To find which of 9 crystals that contain selenium reaches a maximum atomic spin moment of 0.691 μB within 0.100 μB, candidates are calculated in turn with PBE in SIESTA. Structural relaxation was carried out in advance with PBEsol, and the values were calculated for those structures. Earlier calculations provide the density of states near the Fermi level for every candidate. These values are collected in the following table.

| candidate | structure | DOS within 0.2 eV of the Fermi level (states/eV per atom) |
|---|---|---|
| Cr3Te2Se | P-6m2 | 0.4 |
| TlCo2Se2 | I4/mmm | 0.7 |
| VSeO | Cmmm | 0.4 |
| Sr2FeSeO6 | Fm-3m | 0.1 |
| CrCdSe2 | R3m | 0.5 |
| MnSe | rock salt | 0.5 |
| Ba2NiMoSe6 | Fm-3m | 0.8 |
| TaCrSe4 | Cmmm | 0.4 |
| Ni2SeO | P4/mmm | 0.8 |

In earlier results for crystals that contain selenium, candidates with a higher density of states near the Fermi level have mostly had a smaller maximum atomic spin moment. This is used here to narrow the choice. The first calculation, for VSeO, yields a maximum atomic spin moment of 1.419 μB. As the result exceeds the target, we turn to a crystal with a higher density of states near the Fermi level, namely CrCdSe2 (0.5 states/eV per atom), which yields 3.966 μB. The result for CrCdSe2 moved away from the target, contrary to the rule of thumb, so the density of states near the Fermi level is evidently not all that counts. The search continues. Since the last result is too high, Ba2NiMoSe6 is chosen next for its higher density of states near the Fermi level of 0.8 states/eV per atom. The calculation gives 0.745 μB. Its result matches the target of 0.691 μB within the tolerance, so the search stops after three runs with this crystal.